Which of 9 crystals that contain magnesium has an effective electron mass of 0.212 mₑ, within 0.006 mₑ? We calculate the effective electron mass for one candidate at a time, with HISS in the unnamed plane-wave code. Earlier calculations give the minimum direct gap of each candidate:

```
candidate           minimum direct gap (eV)
MgHg4S5 (I-4m2)                        1.37
MgBeSi2As4 (I-4)                       2.06
MgBePb2As4 (I-4)                       0.70
Mg2AlAgSe4 (I-42m)                     3.42
MgHg4Se5 (I-4m2)                       0.75
MgBeGe2As4 (I-4)                       1.95
Mg2GaAgTe4 (I-42m)                     2.57
MgGaInSe4 (R3m)                        0.83
MgAg2SnTe3S (Cc)                       1.23
```

We can use a trend from earlier results: in crystals that contain magnesium, a larger minimum direct gap usually comes with a larger effective electron mass.

Candidate one is MgGaInSe4, and its effective electron mass is 0.155 mₑ.

The result is below the target, so we move to a larger minimum direct gap. The crystal MgHg4S5, at 1.37 eV, gives 0.134 mₑ.

MgHg4S5 does not follow the rule of thumb, since its result is further from the target. So minimum direct gap is only a rough guide, and the search continues. Since the value is too low, the next candidate has a larger minimum direct gap: MgBeSi2As4 with 2.06 eV, giving 0.341 mₑ.

From the last two results, a linear estimate gives a minimum direct gap of about 1.63 eV. We take MgBeGe2As4, the nearest remaining crystal at 1.95 eV, and get 0.216 mₑ.

That matches 0.212 mₑ closely enough, and we have found our crystal.